Finding the pressure that gives Ti4FeS8 (C2/m) a wanted mean nearest-neighbour distance

The task: find the pressure at which Ti4FeS8 (C2/m) has a mean nearest-neighbour distance of 2.331 Å, to within 0.002 Å. Each run is a CHGNet 0.3.0 calculation in the chgnet package. Keep in mind that runs can be done at 0, 2.5, 5 and 10 GPa and nowhere in between.

At 10 GPa, the first result is 2.299 Å. The value is too low. Since pressure usually brings the atoms closer together, the next setting to try is 2.5 GPa, which gives 2.332 Å. That is close enough to 2.331 Å, so we stop. Between the runs, exactly 2.331 Å would lie at about 2.73 GPa, by interpolation.